Tuning the minimum direct gap of WS2 (P6_3/mmc) by strain along [1-100] under uniaxial stress

Goal: find the strain along [1-100] under uniaxial stress at which the minimum direct gap of WS2 (P6_3/mmc) equals 1.885 eV to within 0.009 eV. Method: TASK calculations in GPAW. The crystal structures were relaxed beforehand with a different method, r2SCAN+D3(BJ). For this question, the set of allowed settings is fixed: -1, 0, +1 and +2 %.

The first setting tried is 0 %, which gives 2.004 eV. Too high. A single run does not say which way to change the setting, so the next run is at -1 %. It gives 2.064 eV.

A straight line through the last two runs reaches the target at about +2.0 %. The nearest available setting is +2 %, and it gives 1.890 eV. No further runs are needed, because this value is within the tolerance. In total, the search took three runs.